## Screening films that contain aluminium for a prescribed electron affinity

Among 9 films that contain aluminium, we look for one with an electron affinity of 4.276 eV within 0.030 eV. The electron affinity is calculated for one candidate at a time with LDA in CP2K. The structures were not relaxed with the method used here but with r2SCAN. Earlier calculations provide the band gap for every candidate. The following table collects these values.

```json
[
  {"candidate": "AlInO3(11-20)", "crystal structure": "R3m", "film": "9.7 Å", "band gap (eV)": 1.260},
  {"candidate": "AlInBSb3(010)", "crystal structure": "Cm", "film": "4.2 Å", "band gap (eV)": 1.197},
  {"candidate": "AlGa2In2P5(11-20)", "crystal structure": "R3m", "film": "6.0 Å", "band gap (eV)": 0.552},
  {"candidate": "GaAlN2(11-20)", "crystal structure": "R3m", "film": "7.8 Å", "band gap (eV)": 1.873},
  {"candidate": "AlGa3P2N2(010)", "crystal structure": "Cm", "film": "8.8 Å", "band gap (eV)": 1.341},
  {"candidate": "Al2GaInN4(010)", "crystal structure": "Cm", "film": "6.5 Å", "band gap (eV)": 1.598},
  {"candidate": "GaAlP2(11-20)", "crystal structure": "P3m1", "film": "5.8 Å", "band gap (eV)": 1.160},
  {"candidate": "AlInP2(100)", "crystal structure": "P-4m2", "film": "10.0 Å", "band gap (eV)": 0.882},
  {"candidate": "Al4As3P(010)", "crystal structure": "Cm", "film": "7.9 Å", "band gap (eV)": 1.805}
]
```

The choice of candidates is guided by earlier results for films that contain aluminium. In these, the electron affinity is mostly smaller when the band gap is larger.

Starting with AlInO3(11-20), the result is 4.741 eV.

The value lies above the target. The next choice is Al4As3P(010), with a larger band gap of 1.805 eV. It gives 3.865 eV.

A linear estimate from the last two results places the target near a band gap of 1.549 eV. The closest remaining candidate is Al2GaInN4(010), at 1.598 eV, which gives 4.263 eV.

This crystal is the one that was sought. Its value matches the target of 4.276 eV within the tolerance.